Let us find the share of Sb replaced by As at which Al3GaSb4 (Pm) reaches a density of 4.159 g/cm³, to within 0.030 g/cm³. We try settings one at a time, calculating each with UPET at the PET-MAD-S 1.6 level. For this exercise, a calculation can be done at 0, 25, 50, 75 and 100 %, but not in between or beyond these values.

As a starting point we take 25 %, which gives 4.434 g/cm³.
We are above the target and need a second point to find the direction. At 75 %, the result is 4.216 g/cm³.
Since the last change went the right way but not far enough, the next setting is 100 %. It gives 4.078 g/cm³.
Neither 75 % nor 100 % gives a result within the tolerance, although the target of 4.159 g/cm³ lies between them and they are neighbouring settings. The nearer one is 75 %, at 4.216 g/cm³. If we join the two results with a straight line, the target is reached at about 85 %.